Target lattice parameter a of CsGeI3 (R3m): scan over share of I replaced by S

The question was at which share of I replaced by S the lattice parameter a of CsGeI3 (R3m) would come to 8.2825 Å, with a tolerance of 0.0090 Å. Calculations with PBEsol in CP2K were used to answer it. The available settings were 0, 4.76, 8.33 and 16.67 %, and no runs were made at other values.

The first run, at 4.76 %, gave 8.3345 Å. The value was above the target. Since a single run gave no direction, we tried 0 % next, which gave 8.3657 Å. A straight line through the last two runs reached the target at about 12.7 %. The nearest available setting was 16.67 %, which gave 8.1845 Å. Drawing a straight line through the last two results gave about 7.7 % for the target. The run at 8.33 %, the nearest possible setting, gave 8.2874 Å. That result was close enough to 8.2825 Å, so the search stopped after four runs.